TiNbMo2S8 (P3m1): adjusting biaxial strain in the (0001) plane to reach a set mean nearest-neighbour distance

The question was at which biaxial strain in the (0001) plane the mean nearest-neighbour distance of TiNbMo2S8 (P3m1) reaches 2.4197 Å, within 0.0010 Å. We answered it with PBE+D3(BJ) calculations in GPAW. Only the settings -1, 0, +1 and +2 % were available for the runs.

Starting at -1 %, we obtained 2.4127 Å.

Because stretching a crystal usually moves its atoms apart and the last result was too low, the next setting followed directly: 0 %. Its run gave 2.4202 Å.

With that, the target was met and the search was closed.

Exactly 2.4197 Å would lie at about -0.07 %, interpolated between the runs.